The task is to find the pressure that brings the mean nearest-neighbour distance of Zn2GeSnO6 (R3) to 1.9155 Å, within 0.0020 Å, with PET-MAD-S 1.6 calculations in UPET 0.3.1. Runs could be performed at 0, 4, 8, 12 and 16 GPa and at no other settings.

At 0 GPa, the first run yields 1.9448 Å. Since pressure usually brings the atoms closer together and the present value is too high, 8 GPa is the natural next setting. It yields 1.9239 Å. A linear estimate from the last two runs puts the target near 11.2 GPa. The closest setting available is 12 GPa, which gives 1.9144 Å. This lies within the tolerance, and the search ends after three runs.